### Which of the crystals of space group P-6 that contain germanium reaches the wanted elastic constant C33

Target: an elastic constant C33 of 205.59 GPa ± 5.00 GPa, among 11 crystals of space group P-6 that contain germanium. Each elastic constant C33 is calculated individually with PET-OMAD-S in UPET. Known values of mean nearest-neighbour distance from earlier calculations are collected here for all candidates.

```
candidate     mean nearest-neighbour distance (Å)
Zr2Pd12Si3Ge                                2.577
Ir6Si2Ge                                    2.402
ZrPd12Si3Ge2                                2.503
Pd4SiGe                                     2.480
Pt6SiGeSn                                   2.506
Pd6SiGe2                                    2.483
TaPt6SiGe                                   2.525
Ge3Sn3N8                                    1.900
Pt6Si2Ge                                    2.454
Hf3Ge3N8                                    1.902
Pt6SiGe2                                    2.458
```

The choice of candidate follows a trend seen in earlier results for crystals of space group P-6 that contain germanium: a larger mean nearest-neighbour distance mostly comes with a lower elastic constant C33.

1. The search begins with Pd6SiGe2, whose elastic constant C33 is 168.23 GPa.
2. Since the value is too low, we choose Ir6Si2Ge, whose mean nearest-neighbour distance is smaller at 2.402 Å. The result is 333.57 GPa.
3. Joining the last two results by a straight line gives a mean nearest-neighbour distance of about 2.465 Å. Pt6SiGe2, with 2.458 Å, is nearest among those left and yields 207.06 GPa.

It is the crystal that was looked for, found after three runs.